Which biaxial strain in the (001) plane gives Si2GeC (Pmn2_1) a mean nearest-neighbour distance of 2.011 Å, within 0.001 Å? Runs with PBEsol in Quantum ESPRESSO 7.5 settle this. The available settings are -0.75, 0, +0.75 and +1.5 %. Runs cannot be performed anywhere else.

We start at 0 % and obtain 2.015 Å. The value so far is too high. Since stretching a crystal usually moves its atoms apart, the next setting to try is -0.75 %, which gives 2.011 Å. This falls within the tolerance, which ends the search.